Of 10 crystals that contain lead, the aim was to identify one with a maximum zone-centre phonon frequency without LO shift of 428 cm⁻¹, to within 10 cm⁻¹. The maximum zone-centre phonon frequency without LO shift was obtained with PET-MAD-S 1.6 in UPET 0.3.1, candidate by candidate.

The table below lists the volume per atom of the candidates, as obtained in earlier calculations.

| candidate | structure | volume per atom (Å³) |
|---|---|---|
| Ge3SnPb4 | R3m | 33.722 |
| Mg2Pb2TeSe3 | P3m1 | 34.070 |
| Ge7Pb | P3m1 | 25.290 |
| Pb2NCl | R-3m | 22.877 |
| YPb2PS6 | Fm-3m | 22.489 |
| CsPbIBr2 | Amm2 | 44.747 |
| Pb2Bi2Te5 | Cm | 36.883 |
| Pb5Te3S2 | I4/mmm | 31.907 |
| Sn8Pb2Te5Se5 | Cm | 30.840 |
| Pb5SeS4 | R-3m | 27.312 |

For crystals that contain lead, a larger volume per atom had mostly coincided with a lower maximum zone-centre phonon frequency without LO shift in earlier results, so candidates were selected with this in mind.

Starting with Mg2Pb2TeSe3, the maximum zone-centre phonon frequency without LO shift was found to be 287 cm⁻¹. This was too low, so a crystal with a smaller volume per atom was tried next: Ge7Pb, with a volume per atom of 25.290 Å³. It gave 275 cm⁻¹. The calculation for Ge7Pb did not follow the rule of thumb and led away from the target, so the volume per atom was not the only factor. Further candidates were then tried. Since the result was too low, the next candidate was chosen with a smaller volume per atom. This was YPb2PS6 (22.489 Å³), which gave 423 cm⁻¹. This was the crystal that had been sought, and the search ended there.